So, for ZnSnO3 (R32): which biaxial strain in the (0001) plane brings its effective hole mass to 1.570 mₑ, to within 0.010 mₑ? We'll work it out with PBE, using VASP. We can only run it at -3.6, -2.4, -1.2 and 0 %, so those are the settings to pick from.

We start at 0 % and get 1.753 mₑ. Here the first run already used the outermost setting and landed too high. With only one side left to try, we take -2.4 %, and the result is 1.564 mₑ. This result meets the target within the tolerance, and with two runs made, we're finished.